### Finding a wanted formation energy among crystals of four elements

The question is which of 8 crystals of four elements has a formation energy of -2.67 eV/atom, within 0.10 eV/atom. I calculated the formation energy for one candidate at a time, with PBE in VASP. I looked up the mean nearest-neighbour distance for each candidate in earlier calculations. The table below lists them.

| candidate | structure | mean nearest-neighbour distance (Å) |
|---|---|---|
| SrTi2PbO6 | Cmcm | 2.124 |
| Al4B4Sb5As3 | P3m1 | 2.347 |
| HfTi2PbO6 | P4/mmm | 2.095 |
| Li2TaNbO6 | R-3 | 1.998 |
| AlGaAsP3 | Imm2 | 2.413 |
| TaWSi2Ge2 | P4mm | 2.681 |
| HgPb4Te4Se | R3m | 3.108 |
| CsAsH2O4 | P2_1/m | 1.514 |

Earlier results for crystals of four elements show that those with a larger mean nearest-neighbour distance mostly have a higher formation energy. I used that to choose among the candidates.

1. HfTi2PbO6 came first. Its formation energy is -2.36 eV/atom.
2. The result is above the target. I moved to a crystal with a smaller mean nearest-neighbour distance, Li2TaNbO6 with 1.998 Å. It comes out at -2.65 eV/atom.

This is the one. The search among the crystals stops here.